**Screening crystals that contain tin by band gap**

Question: which of 10 crystals that contain tin has a band gap of 0.440 eV, within 0.090 eV? The band gap is calculated one candidate at a time with PBEsol in SIESTA 5.4.2.

The candidates and their formation energies, as found in earlier calculations, are as follows.

| candidate | structure | formation energy (eV/atom) |
|---|---|---|
| K2SnF4 | I4/mmm | -2.59 |
| MgSnAs2 | Ima2 | -0.12 |
| Ni3Ag3Sn2 | P-6m2 | 0.08 |
| YAuSn | P6_3mc | -0.88 |
| ZrPt2SnS8 | C2/m | -0.79 |
| LiGaSnS4 | I-4 | -0.77 |
| Ag3Au3Sn2 | P-6m2 | -0.07 |
| ZrHfTiNi3Sn3 | Cm | -0.64 |
| Cs2SnF6 | Fm-3m | -2.87 |
| GeSn5N8 | Pm | 0.09 |

The choice of candidates follows a trend seen earlier for crystals that contain tin. Those with a higher formation energy mostly have a smaller band gap.

Ni3Ag3Sn2 is calculated first and gives 0.000 eV. The result is too low. Moving to a lower formation energy, MgSnAs2 at -0.12 eV/atom gives 0.000 eV. Below target. Next is ZrHfTiNi3Sn3, with a lower formation energy of -0.64 eV/atom: 0.483 eV. The result is close enough to 0.440 eV, and the search ends with this crystal.